**Searching films with (100) faces for a given ionisation energy**

The question is which of 12 films with (100) faces has an ionisation energy of 6.7 eV, within 0.1 eV. The ionisation energy is calculated with PBEsol in GPAW 26.7.0, for one candidate at a time. These calculations start from structures relaxed with PBE. Earlier calculations give the band gap for every candidate. They are listed below.

| candidate | crystal structure | film | band gap (eV) |
|---|---|---|---|
| LiAg3Cl4(100) | C2/m | 6.4 Å | 1.944 |
| MgZnF4(100) | Cmmm | 13.4 Å | 4.242 |
| MgTaNbO6(100) | P4_2nm | 4.8 Å | 2.876 |
| Al2GaAs3(100) | – | 10 Å, As at the surface | 0.776 |
| HfTiO4(100) | P-42_1m | 7.1 Å | 2.409 |
| ScGaO3(100) | C2/m | 6.3 Å | 3.522 |
| GaIn2N3(100) | Cmc2_1 | 10.4 Å | 0.504 |
| GaInN2(100) | Pmn2_1 | 10.2 Å | 0.771 |
| SiGeO4(100) | P-42_1m | 4.4 Å | 3.687 |
| YTaO4(100) | I-4m2 | 8.0 Å | 3.510 |
| CsClO3(100) | Pmn2_1 | 16.4 Å | 5.217 |
| SrAgSeF(100) | P4/nmm | 10.5 Å | 0.623 |

For films with (100) faces, a larger band gap mostly goes with a higher ionisation energy. The search uses this as a guide. First, SrAgSeF(100) is calculated. The result is 3.8 eV. This is too low. So the next candidate should have a larger band gap. It is ScGaO3(100), with a band gap of 3.522 eV. It gives 6.7 eV. So this crystal meets the target of 6.7 eV. The search stops.